This brief seeks the strain along [100] under uniaxial stress that brings the volume per atom of La2Ga8Co (P4/mmm) to 20.43 Å³ within 0.02 Å³, using PET-OMat-S in UPET. The choice of setting is confined to -2, -1, 0, +1 and +2 %.

The search starts at +1 %, which gives 20.33 Å³.

The value so far is too low. Since stretching a crystal usually gives it more volume, the next setting is +2 %, which gives 20.44 Å³. That is close enough to 20.43 Å³, and the search finishes here.